## Crystals that contain antimony: search by density of states near the Fermi level

We search 10 crystals that contain antimony for one with a density of states near the Fermi level of 0.21 states/eV per atom, within 0.04 states/eV per atom, and calculate each candidate in turn with WC in Elk 10.4.9. We relax the crystal structures with PBEsol before these calculations.

The following table gives the mean atomic mass, known in advance, for each candidate.

```
candidate     structure  mean atomic mass (u)
ErNiSb     half-Heusler                115.90
GaSb               Cmcm                 95.74
BSbN2              P3m1                 40.15
AlSb              I-4m2                 74.37
TiNiSb     half-Heusler                 76.11
SrPtSb            P-6m2                134.82
B2SbN              P3m1                 39.35
GaSb              I-4m2                 95.74
AlSb               Cmcm                 74.37
In2SbP             R-3m                 95.59
```

Earlier results for crystals that contain antimony show that those with a higher mean atomic mass mostly have a higher density of states near the Fermi level. We use this to guide the choice.

Our first calculation, for GaSb (Cmcm), yields 0.35 states/eV per atom. The result is too high. Next comes In2SbP, whose mean atomic mass is lower at 95.59 u, and it yields 0.47 states/eV per atom. The result for In2SbP runs against the rule of thumb, so other factors besides the mean atomic mass play a part. We need a lower result, so we take TiNiSb, with a lower mean atomic mass of 76.11 u. The calculation gives 1.21 states/eV per atom. TiNiSb moves the result away from the target, which shows the limits of the mean atomic mass as a guide. Since the value is too high, we try BSbN2, which has a lower mean atomic mass (40.15 u). It gives 0.23 states/eV per atom. The search therefore ends with this crystal as the one we are looking for.